I search for the biaxial strain in the (0001) plane that gives Zn3HgS4 (P3m1) a density of 5.285 g/cm³ (tolerance 0.010 g/cm³), calculating with r2SCAN in the unnamed code. I can only run the calculations at -2, -1, 0, +1 and +2 %.

At 0 % the first run gives 5.182 g/cm³. The value so far is too low. Since stretching a crystal usually lowers its density, I moved to −1 %, which gives 5.251 g/cm³. Still short of the target in the same direction, so next is −2 %. Result: 5.323 g/cm³. Neither −2 % nor −1 % gets within the tolerance of the target, although 5.285 g/cm³ lies between their results and no setting lies between them. I record −1 % as closest, at 5.251 g/cm³. By linear interpolation, 5.285 g/cm³ would be reached at about −1.5 %.